## Finding the shear strain between [0001] and [11-20] at which Al2O3 (R-3c) reaches a given mean nearest-neighbour distance

At what shear strain between [0001] and [11-20] does the mean nearest-neighbour distance of Al2O3 (R-3c) reach 1.810 Å, to within 0.001 Å? We answer this with calculations using rigid-ion Morse in LAMMPS 22 Jul 2025. Runs are available only at 0, +1.5, +3 and +4.5 %, and no intermediate settings may be used.

The first run, at 0 %, gives 1.816 Å. With the first setting taken from one end of the range, the value it gives is too high, and so the search can only continue in one direction. Moving on to +3 %, we obtain 1.810 Å. That is close enough to 1.810 Å to meet the tolerance, and the search is therefore finished.